At what pressure does the lattice parameter a of La2YScO6 (Amm2) reach 3.7235 Å, within 0.0010 Å? We answer this with PBEsol calculations in Quantum ESPRESSO. Runs are limited to 0, 5, 10 and 15 GPa, and no intermediate settings are available.

We begin at 0 GPa, which gives 3.7489 Å.

So far the value is too high. It is known that pressure usually shortens the lattice parameters. The search therefore moves to 5 GPa, which gives 3.7338 Å.

From the last two runs, a linear estimate puts the target at roughly 8.4 GPa. The run at 10 GPa, the nearest available setting, gives 3.7262 Å.

The last step went the right way but not far enough, so the next run is at 15 GPa, further on. It gives 3.7237 Å.

At 15 GPa we obtain 3.7237 Å, which meets the target. In total, four runs were needed.